## Biaxial strain in the (001) plane as a control parameter for the volume per atom of Ge2SnN4 (Imma)

For Ge2SnN4 (Imma), the biaxial strain in the (001) plane is sought at which the volume per atom comes to 11.075 Å³, with a tolerance of 0.030 Å³. Each run is an r2SCAN+rVV10 calculation in the unnamed code. Calculations are available only at -2, -1, 0, +1 and +2 %.

The first run, at 0 %, gives 10.932 Å³. So far the value is too low. It is known that stretching a crystal usually gives it more volume. The next run accordingly used +2 % and obtained 11.188 Å³.

A linear estimate from the last two runs places the target near +1.1 %. The closest setting that can be used is +1 %, and it yields 11.061 Å³. The value falls within the tolerance, which ends the search after three runs.